Targeting a given onset of strong absorption within crystals of three elements

Which of 8 crystals of three elements reaches an onset of strong absorption of 3.48 eV, to within 0.06 eV? Candidates are calculated in turn with HSE06 in VASP. Earlier calculations give the band gap of each candidate, listed in the table below.

| candidate | band gap (eV) |
|---|---|
| AlCuS2 (P6_3/mmc) | 2.498 |
| ScCuS2 (I-42d) | 2.268 |
| CaHF (P4_222) | 4.640 |
| Mg3ZnSe4 (P-43m) | 3.198 |
| AgNbO3 (P4mm) | 2.831 |
| KNbO3 (R3m) | 3.900 |
| LiNbO3 (P4mm) | 3.491 |
| AlCuO2 (P6_3/mmc) | 3.491 |

Earlier results show a trend among crystals of three elements: the band gap and the onset of strong absorption mostly rise together, so a larger band gap points to a higher onset of strong absorption. The candidates are chosen accordingly. The first candidate is Mg3ZnSe4, with an onset of strong absorption of 4.29 eV. This is too high, so a crystal with a smaller band gap is next: ScCuS2, with 2.268 eV. It gives 3.18 eV. Joining the last two points by a straight line gives about 2.519 eV as the band gap for the target. Among those left, AlCuS2 at 2.498 eV is nearest, with a result of 3.86 eV. At this point the search is closed without a result. Its guiding rule and the values obtained so far require band gap between 2.268 eV and 2.498 eV. The untried candidates all lie outside this window. The nearest computed value was ScCuS2's, at 3.18 eV.